The task is to find the biaxial strain in the (0001) plane that brings the band gap of ScAlGaInO6 (R3) to 3.14 eV, within 0.04 eV, using PBE in Quantum ESPRESSO. Here the choice is fixed in advance: a run is possible at -3, -1.5, 0, +1.5 and +3 % and at no other setting.

The first run, at +3 %, gives 2.62 eV.

Because the first run used an extreme setting and undershot, every remaining candidate lies on the same side. Next up is 0 %, and it comes out at 3.13 eV.

Close enough to 3.14 eV, and the search ends after two runs.